Which pressure brings the density of YZr3HfAlN2 (P3m1) to 7.45 g/cm³, within 0.04 g/cm³? Calculations with MACE-MPA-0 in MACE can answer this. No settings other than 0, 5, 10 and 15 GPa can be used for the runs.

At 0 GPa, the calculation gives 6.88 g/cm³.

At this point the result is too low. It is known that pressure raises the density, so the search moves to 10 GPa. This gives 7.45 g/cm³.

This meets the target within the tolerance. The search is complete after two runs.